## Finding the pressure that gives ZnO (P4_2/mnm) a target density

At which pressure does the density of ZnO (P4_2/mnm) come to 5.69 g/cm³, within 0.01 g/cm³? Calculations with PBEsol in VASP answer the question. The data set contains runs at 0, 1.5, 3, 4.5 and 6 GPa only.

The first run, at 3 GPa, gives 5.57 g/cm³. The value so far is too low. Since pressure raises the density, the search moves to 4.5 GPa, which gives 5.63 g/cm³.

From a linear estimate through the last two points, the target lies near 6.0 GPa. We take 6 GPa, the nearest setting, and get 5.69 g/cm³. The target, 5.69 g/cm³, is reached within the tolerance, and the search stops.